## Dependence of the transverse strain of V2Mn2O7 (C2/m) on the strain along [010] under uniaxial stress

Calculations with PBE, performed in VASP 6.6.1, are used to find the strain along [010] under uniaxial stress at which V2Mn2O7 (C2/m) has a transverse strain of -0.39 %, allowing a deviation of 0.09 %. Calculations are available only at the settings -2.4, -1.2, +1.2 and +2.4 %.

The initial run is made at -1.2 % and gives 0.42 %.
It is established that a crystal that is stretched in one direction usually shrinks across it. Since the value so far is too high, the search moved to +1.2 %, where the calculation gave -0.41 %.
This meets the target of -0.39 % within the tolerance, and the search concludes after two runs.
If the results are interpolated, the setting that gives exactly -0.39 % is about +1.14 %.